### Matching the minimum direct gap of Sr2NbAlO6 (P4/mmm) to a goal through the biaxial strain in the (100) plane

At what biaxial strain in the (100) plane does the minimum direct gap of Sr2NbAlO6 (P4/mmm) come to 1.23 eV, within 0.01 eV? Calculations with rSCAN in VASP answer this. The available settings are limited to -3, -2, -1 and 0 %.

The first calculation is done at 0 %. It comes out at 1.30 eV.

The first run already used a setting at one end of the range, and its result came out too high. That leaves only the settings on one side, so the next run uses -1 %, which gives 1.23 eV. That is within the tolerance, so the search ends here.